Our question is at what biaxial strain in the (100) plane the band gap of GaAlN2 (Cm) reaches 3.08 eV, allowing a tolerance of 0.02 eV. To answer it, we run calculations with AM05 in VASP 6.6.1. It is important to know that the atomic positions and cell shapes came from an earlier relaxation with r2SCAN. Only -0.75, 0, +0.75 and +1.5 % are available as settings for the runs, and any answer must be chosen from among them.

Our first calculation, at 0 %, yields 2.99 eV. So far the result is too low. With only one point we do not know which way the setting should move, so a second run at +1.5 % follows, giving 2.75 eV. The last two runs define a straight line that crosses the target at around -0.56 %. At -0.75 %, the closest setting to that, the result is 3.09 eV. This is close enough to 3.08 eV to count as a match, so no further runs are needed. In total we made three runs.